Search among crystals of space group P1 for a given band gap

The question is which of 13 crystals of space group P1 has a band gap of 1.811 eV, within 0.200 eV. The band gap is calculated with PBEsol in VASP, one candidate after the other. For each candidate, the volume per atom is known from earlier calculations. The table shows these values.

| candidate | volume per atom (Å³) |
|---|---|
| AuPtGe5Sn3 | 20.319 |
| Al2CdTe2Se2 | 28.401 |
| In2SbAs | 31.339 |
| SiSn | 23.735 |
| Al3GaB2N6 | 8.856 |
| Cu4SiGeS6 | 17.523 |
| Y2ScAl5N8 | 10.476 |
| YAl2Ga2InN6 | 12.487 |
| NaCa2LiSi2H2O8 | 11.179 |
| Hg2GeSnAsP3 | 24.315 |
| Na6AsPSe4S4 | 22.573 |
| Ge3Se4O2 | 22.511 |
| AlInPO5 | 11.493 |

The choice follows a trend seen in earlier results for crystals of space group P1. When the volume per atom is larger, the band gap is mostly smaller. The search begins with Ge3Se4O2, which gives 1.283 eV. Too low. We pick a candidate with a smaller volume per atom, Cu4SiGeS6 (17.523 Å³). The result is 0.489 eV. The result for Cu4SiGeS6 does not follow the rule of thumb. So volume per atom does not explain everything. The search continues. We need a higher value, so we choose NaCa2LiSi2H2O8, with a smaller volume per atom of 11.179 Å³. Its result is 4.747 eV. Too high. We pick a candidate with a larger volume per atom, YAl2Ga2InN6 (12.487 Å³). The result is 1.887 eV. This is the crystal the search looked for.